Which of 11 crystals that contain carbon has a density of 12.94 g/cm³, within 0.30 g/cm³? The density is calculated for one candidate at a time with PET-MAD-S 1.6 in UPET 0.3.1.

The mean atomic mass is known for all candidates and is given below.

| candidate | mean atomic mass (u) |
|---|---|
| Hf3TaSiC (Aem2) | 126.09 |
| Ti2MoCN2 (I4/mmm) | 38.62 |
| Si3PbC4 (Cm) | 42.44 |
| VW2CN2 (P3m1) | 76.44 |
| Pb3C (P-4m2) | 158.40 |
| ZrMoC (P31m) | 66.39 |
| Zr4Hf4C3N5 (Cm) | 74.06 |
| TiTa3C2 (C2/m) | 102.46 |
| Hf3Nb5C8 (Amm2) | 68.51 |
| TaSbC2 (P3m1) | 81.68 |
| ZrTiC (R3m) | 50.37 |

Earlier results for crystals that contain carbon show that those with a higher mean atomic mass mostly have a higher density. This rule guides the choice of the next candidate.

The first calculation is for Ti2MoCN2 and gives 6.53 g/cm³.

Too low. Following the rule of thumb, we pick Hf3TaSiC, with a higher mean atomic mass of 126.09 u. The result is 13.09 g/cm³.

This matches the target of 12.94 g/cm³ within the tolerance, so this crystal is the one we are looking for.